Which of 11 crystals of space group R-3m has a density of 4.963 g/cm³, within 0.300 g/cm³? Candidates are calculated one by one with PET-OMAD-S in UPET. The mean atomic mass is already known for every candidate:

| candidate | mean atomic mass (u) |
|---|---|
| ZrC | 51.6 |
| AuAsO2 | 76.0 |
| NaHF2 | 15.5 |
| Nb2V2WC5 | 53.2 |
| InAg | 111.3 |
| Si3Ge | 39.2 |
| Cd4TeS3 | 84.2 |
| RbTlO2 | 80.5 |
| Sr2IN | 79.0 |
| SrLi4P2 | 25.3 |
| TiTaGe2 | 93.5 |

Among crystals of space group R-3m, those with a higher mean atomic mass mostly have a higher density, according to earlier results. The choice follows that.

A first run on RbTlO2 returns a density of 8.039 g/cm³. Above target, so ZrC is chosen for its lower mean atomic mass of 51.6 u. It yields 5.168 g/cm³. That matches 4.963 g/cm³ within the tolerance, so this is the crystal.